At what pressure does Zr2Al2O7 (C2/m) have a density of 4.707 g/cm³, within 0.020 g/cm³? PBEsol runs in VASP are used to find out. Runs are possible only at 0, 4, 8 and 12 GPa.

A first calculation at 8 GPa returns 4.577 g/cm³. Because pressure raises the density, a value that is too low calls for a move toward 12 GPa. There the result is 4.693 g/cm³. Here the search ends, since the result is within the tolerance.